### MgTiO3 (P4mm): volume per atom as a function of pressure

Which pressure gives MgTiO3 (P4mm) a volume per atom of 11.0 Å³? The tolerance is 0.1 Å³. Runs with LDA in SIESTA 5.4.2 settle this. The permitted settings are 0, 5, 10 and 15 GPa. Runs at other settings are not possible.

A first calculation at 15 GPa yields 10.3 Å³. The value so far is too low. It is known that pressure lowers the volume per atom. The next setting is chosen on the side this points to. That setting is 5 GPa. It gives 11.0 Å³. The result matches the target of 11.0 Å³ within the tolerance. The search stops after two runs.